**Finding the biaxial strain in the (10-10) plane at which HfTaC2 (R-3m) has the desired volume per atom**

Calculations with PBEsol, run in VASP 6.6.1, are used to find the biaxial strain in the (10-10) plane that gives HfTaC2 (R-3m) a volume per atom of 11.03 Å³ within 0.02 Å³. Only the settings -3, -2, -1 and 0 % are available for runs.

The initial run at 0 % gives a value of 11.52 Å³. As stretching a crystal usually gives it more volume, and the present result is too high, the setting -2 % lies on the appropriate side. Its run gives 11.19 Å³. The last two runs, joined by a straight line, point to about -3.0 %. At -3 %, the nearest setting available, the result is 11.03 Å³. This agrees with the target of 11.03 Å³ within the tolerance. The search stops.